The question in this section is which of 9 crystals that contain sulfur has a band gap of 2.4 eV, to within 0.1 eV. The band gap was calculated one candidate at a time with HSE06 in VASP 6.6.1. Prior to the calculations reported here, each structure was relaxed with r2SCAN. The mean atomic mass of each candidate is already known and is listed in the table below.

| candidate | mean atomic mass (u) |
|---|---|
| HfS (WC type) | 105.3 |
| FeS2 (Pnnm) | 40.0 |
| GaTlCu2S4 (I-42m) | 66.2 |
| RuS2 (Pa-3) | 55.1 |
| Ca2SeS (P-4m2) | 47.8 |
| CdCu2SnSe2S2 (C2) | 72.5 |
| Cu3SbTe3S (Cm) | 90.9 |
| Li2BiSbS4 (Pmma) | 59.1 |
| Ni4WMo3S16 (C2) | 50.8 |

Previous results indicate that, for crystals that contain sulfur, those with a higher mean atomic mass tend to have a smaller band gap. I used this to select the candidates.

For the first candidate, Ni4WMo3S16, the band gap is 0.0 eV.

The result falls short of the target, so FeS2 was chosen for its lower mean atomic mass (40.0 u). It gives 2.3 eV.

Since this is within the tolerance, the search ended here with the crystal that was being looked for, having needed two runs.